**Search among crystals that contain silicon for a target minimum direct gap**

The minimum direct gap was to come to 2.663 eV, within 0.200 eV, for one of 11 crystals that contain silicon. The candidates were calculated singly with revTPSS in VASP.

For each candidate the volume per atom was known from earlier calculations, as listed in the following table.

| candidate | structure | volume per atom (Å³) |
|---|---|---|
| SiGeSn2O8 | Imm2 | 10.6 |
| TiSi3Ge4 | P-43m | 22.6 |
| SiGe4 | I-4m2 | 22.5 |
| SiC | zinc blende | 10.3 |
| TiSi3O8 | C2/m | 8.6 |
| Mg4HfSi2SnN8 | P1 | 12.3 |
| SiO2 | rutile | 7.9 |
| Si4Ge3Sn | Pmm2 | 22.9 |
| Sr2SiO4 | I4/mmm | 12.1 |
| Si3SnC4 | P3m1 | 11.7 |
| SiC | wurtzite | 10.3 |

The choice was guided by earlier results for crystals that contain silicon, in which a larger volume per atom mostly went with a smaller minimum direct gap.

The calculation for Si4Ge3Sn, taken first, gave 0.362 eV.

Being too low, the result pointed to a smaller volume per atom. Mg4HfSi2SnN8 (12.3 Å³) was calculated next and gave 2.779 eV.

This crystal met the target within the tolerance, so the search ended here.